For FeGe (P6/mmm), the aim is to locate the biaxial strain in the (0001) plane at which the density equals 7.42 g/cm³ within 0.01 g/cm³. The runs below were done with MACE-MPA-0 in MACE 0.3.16. For this question the available runs cover -0.5, 0, +0.5 and +1 % only.

The first run, at 0 %, gives 7.52 g/cm³. So far the result is too high. It is known that stretching a crystal usually lowers its density, so +1 % is the natural next step, and it gives 7.40 g/cm³.

Since the target falls between the values found at 0 % and at +1 %, +0.5 % is tried next. It gives 7.46 g/cm³. No available setting reaches the target of 7.42 g/cm³ within the tolerance. It falls between the results of the neighbours +0.5 % and +1 %, of which +1 %, with 7.40 g/cm³, is the closer. Joining the two results with a straight line puts the target at approximately +0.83 %.